### VGa (Cmcm): control of the density by variation of the biaxial strain in the (001) plane

The question addressed here is which biaxial strain in the (001) plane yields a density of 7.570 g/cm³ for VGa (Cmcm), within 0.010 g/cm³. It is answered by LDA calculations in SIESTA 5.4.2. The set of settings for which runs are possible is limited to -1.5, -0.75, 0, +0.75 and +1.5 %.

A first run at +0.75 % gives 7.403 g/cm³. The last value was found to be too low. This points to the side of -0.75 %, because stretching a crystal usually lowers its density, and a value of 7.513 g/cm³ was obtained with that setting. A straight line through the last two results reaches the target at about -1.53 %. The nearest available setting, -1.5 %, gives 7.572 g/cm³. The target value, 7.570 g/cm³, is thus reached within the tolerance, and the search was stopped.

In the following table, every run described above is reported in the order of execution.

```
strain (%)  density (g/cm³)
0.75                  7.403
-0.75                 7.513
-1.5                  7.572
```